At what pressure does the lattice parameter c of Tl3AsS3 (R3m) come to 6.83 Å, within 0.01 Å? The runs below, done with PBEsol in Quantum ESPRESSO, answer this. I should say that runs are possible at 0, 0.5, 1 and 1.5 GPa and at nothing in between.

The first setting tried was 0 GPa, and it gave 6.96 Å.

Up to now the value is too high. It is known that pressure usually shortens the lattice parameters. Following that, the search moves on to 1 GPa, where the result is 6.87 Å.

Going by a straight line through the last two points, the target should be reached near 1.44 GPa. The nearest available setting, 1.5 GPa, gave 6.84 Å.

That meets the target within the tolerance, so there was no need to go further. In all, the search used three runs.